### Target pressure for Sn (diamond): scan of isotropic strain

Sought: the isotropic strain at which Sn (diamond) has a pressure of -1.7 GPa, within 0.2 GPa. Calculations with PBEsol in the unnamed code. Only the settings -3, -2.5, -2, -1, +0.5, +1, +1.5, +2, +2.5 and +3 % are available for runs.

The first run, at -2.5 %, gives 3.8 GPa. As compressing the lattice raises the pressure, a value that is too high points to -2 %. That run gives 2.9 GPa. A straight line through the last two results points to about +0.56 %. The nearest setting, +0.5 %, gives -0.6 GPa. The last two runs, joined by a straight line, put the target near +1.29 %. At +1.5 %, the closest setting available: -1.7 GPa. The search is complete after four runs, as this result lies within tolerance.